**Solution sheet: biaxial strain in the plane normal to [001] and the pressure of CuScO2 (P6_3/mmc)**

Goal: the biaxial strain in the plane normal to [001] where CuScO2 (P6_3/mmc)'s pressure comes to -1.01 GPa, within 0.20 GPa. Calculations are done with PBEsol in the unnamed code. Runs are possible only at +0.75, +1.5, +2.25 and +3 %.

The first run is at +1.5 %. It gives -2.18 GPa.

At this point the value is too low. The next setting follows from a known fact: stretching a crystal lowers the pressure in it. So we take +0.75 %. This gives -1.12 GPa. This meets the target -1.01 GPa. No further runs are needed.